## Matching a target lattice parameter a in Ti2GeSnO8 (P3) by varying the pressure

The task is set for Ti2GeSnO8 (P3). At which pressure does its lattice parameter a come to 5.2203 Å, within 0.0300 Å? Calculations with PBEsol in Quantum ESPRESSO 7.5 are used to answer this. The runs are limited to 0, 1.5, 3 and 6 GPa.

First, 0 GPa is tried. It gives 5.7294 Å. The present value is too high. The side to search is set by a known relation: pressure usually shortens the lattice parameters. Accordingly 1.5 GPa is used. It yields 5.4097 Å.

A straight line through the last two runs reaches the target at about 2.4 GPa. The nearest available setting is 3 GPa. It gives 5.2295 Å. The tolerance is met, so no further runs are needed.